## Finding a crystal of chosen minimum direct gap among crystals that contain aluminium

The aim is to find, among 12 crystals that contain aluminium, one with a minimum direct gap of 1.900 eV, to within 0.200 eV. The minimum direct gap is calculated with rSCAN in VASP, one candidate at a time. Structures come from an earlier relaxation with PBEsol.

The candidates are listed below with their mean atomic mass, which is already known.

| candidate | structure | mean atomic mass (u) |
|---|---|---|
| La2ScAlO6 | P-6m2 | 44.58 |
| AlGa7Sb8 | P-4m2 | 93.07 |
| AlGaO3 | Cm | 28.94 |
| AlIn2Sb2P | I-4m2 | 88.52 |
| AlGa2Sb2P | I-4m2 | 73.49 |
| AlAgSe2 | I-42d | 73.20 |
| LiAlO2 | R-3m | 16.48 |
| Al2BAs3 | P3m1 | 48.26 |
| AlN | wurtzite | 20.49 |
| AlGaIn2O6 | P-6m2 | 42.23 |
| Al4GaAs5 | Imm2 | 55.23 |
| Y2ScAlO6 | P-6m2 | 34.57 |

Earlier results for crystals that contain aluminium show that those with a higher mean atomic mass mostly have a smaller minimum direct gap, which guides the choice.

First comes AlN. Its minimum direct gap is 4.790 eV. As the value is above the target, Al4GaAs5 is chosen next for its higher mean atomic mass of 55.23 u. It yields 1.825 eV. The result is close enough to the target, and the search among crystals stops here.